Searching crystals of four elements for a target maximum zone-centre phonon frequency without LO shift

We search 11 crystals of four elements for a maximum zone-centre phonon frequency without LO shift of 196 cm⁻¹, with a tolerance of 20 cm⁻¹, calculating one candidate at a time with MACE-MPA-0 in MACE 0.3.16. The table below lists the mean atomic mass of each candidate, which is already known.

| candidate | structure | mean atomic mass (u) |
|---|---|---|
| ZrTiVN3 | Imm2 | 38.68 |
| GaIn2As2P | I-4m2 | 80.03 |
| LiLaAg4Ge4 | P4mm | 86.78 |
| La2TlCdAg4 | P4/mmm | 128.26 |
| TiCdAg2O4 | P-3m1 | 55.00 |
| VMoSn2S8 | C2/m | 53.40 |
| BaMgCd2O4 | P4/mmm | 56.31 |
| LiAlIr4O8 | F-43m | 66.49 |
| KZr2BiO6 | C2/m | 52.65 |
| CaSnSO2 | P4/mmm | 44.57 |
| Mg2CdSnO4 | P4mm | 42.97 |

In earlier results for crystals of four elements, crystals with a higher mean atomic mass have usually had a lower maximum zone-centre phonon frequency without LO shift. The search makes use of this trend.

1. The search begins with ZrTiVN3, for which the result is 530 cm⁻¹.
2. The value lies above the target, and the next choice is therefore GaIn2As2P, with a higher mean atomic mass of 80.03 u. Its result is 305 cm⁻¹.
3. The result is above the target, so we move to a crystal with a higher mean atomic mass. We choose LiLaAg4Ge4 (86.78 u), which gives 201 cm⁻¹.

That matches the target of 196 cm⁻¹ within the tolerance, and the search is complete after three runs.